This report tracks a search for the strain along [001] under uniaxial stress that brings the electronic permittivity of AlGaB2N4 (Amm2) to 5.139 within 0.005, using PBEsol in VASP. Calculations can be run at -2, -1, 0, +1 and +2 % and at no other settings.

We start at 0 % and obtain 5.159. This is too high, and one run does not show which way to go, so a second run follows at -2 %. It gives 5.118. A straight line through the last two results meets the target at about -1.0 %, so we run at the nearest available setting, -1 %, and get 5.136. That lies within tolerance of the target of 5.139. The search ends after three runs.